Biaxial strain in the (11-20) plane and the strain normal to the plane of AlB3N4 (P3m1)

In this example, runs with PET-MAD-S 1.6 in UPET 0.3.1 are made at different settings of biaxial strain in the (11-20) plane until the strain normal to the plane of AlB3N4 (P3m1) lies within 0.1 % of 0.4 %. Only the settings -2, -1, +1 and +2 % can be computed.

The search starts at +1 %. The result there is -0.3 %. The value so far is too low. Since a crystal that is stretched in a plane usually gets thinner across it, the next setting is -2 %, which gives 0.8 %.

A linear estimate gives about -0.9 %. The next run uses the nearest available setting, -1 %, and yields 0.4 %. This is within the tolerance, so the search ends.